## Finding the pressure that gives OsO2 (rutile) a chosen mean nearest-neighbour distance

This search asks which pressure gives OsO2 (rutile) a mean nearest-neighbour distance of 1.932 Å, with a tolerance of 0.002 Å. The answer comes from a series of calculations with PBEsol in VASP 6.6.1. Only 0, 5, 10 and 15 GPa are available as settings for the runs, and any answer must be chosen from among them.

We begin with a first run at 0 GPa, which gives 1.953 Å. With a value that is too high, we can use what physics tells us to pick the next setting. In this case pressure usually brings the atoms closer together, which points toward 5 GPa, and that setting gives 1.942 Å.

A straight line through the last two runs reaches the target at about 9.5 GPa. The nearest setting available is 10 GPa, and it gives 1.931 Å. We have found the setting we were looking for: 10 GPa gives 1.931 Å, which meets the target of 1.932 Å after three runs.